At which share of La replaced by Y does LaCd (CsCl type) reach a density of states near the Fermi level of 1.06 states/eV per atom, within 0.01 states/eV per atom? This is answered with r2SCAN calculations in VASP. Only the settings 0, 33.3, 66.7 and 100 % are available for calculation.

The first run, at 66.7 %, gives 0.88 states/eV per atom.

The value is too low. The direction is not yet known, so a further run is made at 0 %. It yields 1.06 states/eV per atom. This is within the tolerance. The search is complete.